## Determination of the pressure required for a target lattice parameter c in SiGe (P3m1)

The lattice parameter c of SiGe (P3m1) was calculated with the unnamed code at the HSE06 level for several values of the pressure, until a value of 15.8091 Å was reached within 0.0200 Å. The available settings are restricted to 0, 1.5, 3, 4.5 and 6 GPa.

A first run at 1.5 GPa gave 15.9777 Å. The value obtained so far was too high. Since pressure usually shortens the lattice parameters, the search moved to 4.5 GPa, which gave 15.8177 Å. This result agrees with the target within the tolerance, so that no further runs were required.